Using PBE in Quantum ESPRESSO, we compute the effective electron mass of 8 crystals that contain aluminium one by one until a candidate reaches 0.451 mₑ within 0.040 mₑ. All calculations use structures that we first relax with PBEsol. We list the minimum direct gap of all candidates, taken from earlier calculations, in the table below.

| candidate | minimum direct gap (eV) |
|---|---|
| Sc2AlGa3PN5 (P3) | 2.4 |
| NbAlO4 (P2/c) | 3.5 |
| LaScAl2O6 (I-42m) | 3.2 |
| Al5In2P7 (R3m) | 1.9 |
| NaLiAl2Se4 (C222_1) | 2.6 |
| NaLiAl2S4 (C222_1) | 3.5 |
| NaLiAl2O4 (C222_1) | 4.2 |
| AlGaIn2Te6 (P1) | 0.6 |

In earlier results for crystals that contain aluminium, crystals with a larger minimum direct gap mostly show a larger effective electron mass. The search relies on this trend.

1. We start with NaLiAl2S4 and obtain an effective electron mass of 0.358 mₑ.
2. Since the result is too low, the next candidate has a larger minimum direct gap. NaLiAl2O4 (4.2 eV) gives 0.459 mₑ.

The crystal thus meets the target of 0.451 mₑ, and no further candidate is needed.